The task is to identify, from 9 sheets that contain selenium, a crystal whose minimum direct gap equals 0.89 eV within 0.06 eV. I proceed candidate by candidate, calculating the minimum direct gap with LDA in CP2K. Earlier calculations provide the mean nearest-neighbour distance of every candidate, and I collect them here.

```
candidate           form  mean nearest-neighbour distance (Å)
Ga2SeS          4 layers                                2.378
ScBiTe2Se   single layer                                2.853
SnSe2           3 layers                                2.696
GaSbSe3     single layer                                2.652
GaInSeS     single layer                                2.473
TiSe2       single layer                                2.515
GaSb3Te5Se  single layer                                2.814
InBiSe3     single layer                                2.740
GeAsSe      single layer                                2.369
```

To choose among the candidates, I rely on a trend seen in earlier results for sheets that contain selenium: where the mean nearest-neighbour distance is larger, the minimum direct gap is mostly smaller.

1. The first candidate is GeAsSe, with a minimum direct gap of 2.03 eV.
2. Since the value exceeds the target, the next candidate should have a larger mean nearest-neighbour distance. I chose SnSe2 (2.696 Å) and obtained 0.93 eV.

This is the crystal I was looking for, so the search ends here, after two runs.